This page follows a search among 9 crystals of space group P4/mmm for a Grüneisen parameter of 2.17, within 0.03. Each candidate gets its own PBE calculation in Quantum ESPRESSO. For each candidate, we already know the shear modulus from previous calculations. The table collects these values.

```
candidate,shear modulus (GPa)
CaMgS2,43.03
Na2HF,23.61
Na2BrCl,12.46
Sr2SeS,29.51
Sr2TeSe,23.08
ScInN2,109.79
CaPbS2,32.31
RbKCl2,8.40
MgZnO2,87.73
```

For crystals of space group P4/mmm, earlier results link a higher shear modulus to a larger Grüneisen parameter in most cases, and we pick candidates accordingly.

Our first calculation, for Na2BrCl, yields 1.84. The result is too low. Next comes CaPbS2, whose shear modulus is higher at 32.31 GPa, and it yields 1.85. Since the value is too low, we try MgZnO2, which has a higher shear modulus (87.73 GPa). It gives 1.87. The value falls short, and ScInN2 (shear modulus 109.79 GPa, which is higher) comes next, giving 2.17. That hits the target: ScInN2 gives 2.17, and the search ends after four runs.